## The minimum direct gap across crystals of space group Immm and the search for a target value

Goal: a minimum direct gap of 3.24 eV, within 0.20 eV, among 11 crystals of space group Immm. Method: HSE06@PBE in GPAW, applied to one candidate after another. The atomic positions and cells had already been relaxed with PBE. The mean atomic mass is available for all candidates:

<table>
<tr><th>candidate</th><th>mean atomic mass (u)</th></tr>
<tr><td>HfSi2SnO8</td><td>40.1</td></tr>
<tr><td>Al2InN3</td><td>35.1</td></tr>
<tr><td>ZrGe2O6</td><td>36.9</td></tr>
<tr><td>Al2BN3</td><td>17.8</td></tr>
<tr><td>Na3Ag2F5</td><td>38.0</td></tr>
<tr><td>Si2GeSnO8</td><td>31.3</td></tr>
<tr><td>Pb3Se2S</td><td>135.3</td></tr>
<tr><td>Lu2In3N5</td><td>76.4</td></tr>
<tr><td>CsO</td><td>74.5</td></tr>
<tr><td>Si3GeO8</td><td>23.7</td></tr>
<tr><td>Pb5SeS4</td><td>124.3</td></tr>
</table>

We know something from earlier results. In crystals of space group Immm, the minimum direct gap is mostly smaller when the mean atomic mass is higher. The search uses this.

The search begins with Pb5SeS4, which gives 0.81 eV. The result is too low. Lu2In3N5 has a lower mean atomic mass, namely 76.4 u. It comes out at 1.21 eV. The last result is too low. So the next candidate has a lower mean atomic mass: Si3GeO8, at 23.7 u. It gives 5.50 eV. Linear estimate from the last two results: mean atomic mass about 51.5 u. Closest remaining candidate HfSi2SnO8 (40.1 u) gives 4.13 eV. Above the target, so we move to a higher mean atomic mass. CsO (74.5 u) yields 3.29 eV. That crystal meets the target of 3.24 eV. The search ends after five runs.